## Finding the pressure that gives CsLuTi2O6 (Amm2) a wanted effective hole mass

We want to find the pressure at which CsLuTi2O6 (Amm2) attains an effective hole mass of 1.41 mₑ, to within 0.01 mₑ. This is done with a series of calculations using AM05 in SIESTA 5.4.2. The structures used here were not relaxed with the same method but had been relaxed beforehand with r2SCAN. For this question we are restricted to runs at 0, 1.5, 3, 4.5 and 6 GPa.

Starting at 0 GPa, we obtain 1.60 mₑ. An extreme setting was used for the first run, and the value it produced is too high. This leaves settings on one side only, and the natural next step is 1.5 GPa. That run gives 1.51 mₑ. If the last two results are joined by a straight line, the target falls at about 3.2 GPa. The closest setting on offer is 3 GPa, which gives 1.44 mₑ. Since the value moved toward the target but fell short, we go on to 4.5 GPa and obtain 1.41 mₑ. The result is close enough to the target value of 1.41 mₑ to fall within the tolerance, and the search is complete after four runs.